A search over thickness of a film with (100) faces for a target work function of Ti2N (rutile)

At which thickness of a film with (100) faces does Ti2N (rutile) have a work function of 3.104 eV, within 0.003 eV? We answer this question with PBE calculations in CP2K 2026.2. Only the settings 5, 7.4, 9.9 and 12.4 Å are open to us for calculations.

We begin with a run at 9.9 Å, which gives 3.097 eV. We are below the target but cannot yet tell which way to go, so we run at 12.4 Å as well. This gives 3.069 eV.

The last change takes us the wrong way. We therefore switch to 7.4 Å, on the other side, and obtain 3.105 eV. The search stops here, with three runs in total, because this value matches 3.104 eV closely enough.

The following table summarises each run of this search in the order it takes place.

<table>
<tr><th>thickness (Å)</th><th>work function (eV)</th></tr>
<tr><td>9.9</td><td>3.097</td></tr>
<tr><td>12.4</td><td>3.069</td></tr>
<tr><td>7.4</td><td>3.105</td></tr>
</table>